### Screening point defects in crystals that contain silicon by maximum gap near the Fermi level

Among 8 point defects in crystals that contain silicon, I looked for one with a maximum gap near the Fermi level of 0.84 eV to within 0.07 eV, running PBEsol in the unnamed plane-wave code on one candidate after the other.

The table lists the distance to the site's neighbours for each candidate, as obtained in earlier calculations.

```
candidate  crystal structure                      defect  mean distance to neighbours (Å)
Ba3SiO5               I4/mcm   S-doped, cell of 36 atoms                             2.10
LuScSi2O7                 C2   P-doped, cell of 33 atoms                             2.17
MgZnSi2O6                 R3   V-doped, cell of 40 atoms                             1.91
MgCu2SiS4             Pmn2_1  Sb-doped, cell of 32 atoms                             2.51
In2Si2O7               Fd-3m  Zn-doped, cell of 44 atoms                             1.92
ZnCu2SiS4             Pmn2_1  Se-doped, cell of 32 atoms                             2.37
ZnCdSi2P4                I-4  Sb-doped, cell of 40 atoms                             2.67
SiBiTe3                    –             16.7% Sn, sheet                             3.08
```

For point defects in crystals that contain silicon, earlier results link a larger distance to the site's neighbours to a smaller maximum gap near the Fermi level in most cases. This is used to pick the next candidate.

The first candidate is S-doped Ba3SiO5, with a maximum gap near the Fermi level of 3.41 eV.

The last result lies above the target. Going to a larger distance to the site's neighbours, the choice is SiBiTe3 with 16.7% Sn with 3.08 Å, giving 0.82 eV.

The search ends with SiBiTe3 with 16.7% Sn, whose value of 0.82 eV is within tolerance. It took two runs.